## Setting the pressure for a target mean nearest-neighbour distance in CoPt2RuSi4 (Pm)

The task is to find the pressure at which CoPt2RuSi4 (Pm) has a mean nearest-neighbour distance of 2.3399 Å, within 0.0008 Å. Calculations with PBEsol, run in VASP, provide the answer. The available runs cover 0, 1.5, 3, 4.5 and 6 GPa and nothing in between.

At 1.5 GPa, the first calculation yields 2.3438 Å.

The value so far is too high. Since pressure usually brings the atoms closer together, the next setting to try is 4.5 GPa, which gives 2.3357 Å.

The last two results, joined by a straight line, suggest about 2.9 GPa. At 3 GPa, the nearest setting on offer, the value is 2.3396 Å.

This result falls inside the tolerance, and the search stops here.

For reference, the runs appear below in the sequence in which they were made.

```
pressure (GPa)  mean nearest-neighbour distance (Å)
1.5                                          2.3438
4.5                                          2.3357
3                                            2.3396
```